Finding a target density among crystals of space group Pnma

Which of 10 crystals of space group Pnma has a density of 4.236 g/cm³, within 0.300 g/cm³? The density is calculated with r2SCAN in VASP 6.6.1, one candidate at a time.

The mean atomic mass of each candidate is already known and is listed below.

```
candidate,mean atomic mass (u)
HfSi,103
SnSe,99
BaF2,58
BaH2,46
Rb,85
H3OF,8
SnS,75
PdSn,113
GeS,52
NiSi,43
```

In previous results for crystals of space group Pnma, the density is mostly higher when the mean atomic mass is higher. That trend guides which candidate to try. For BaF2, the first candidate, the result is 5.365 g/cm³. Above the target. Next is BaH2, with a mean atomic mass of 46 u, which is lower. The calculation gives 4.107 g/cm³. The result is within the tolerance. This is the crystal we were searching for.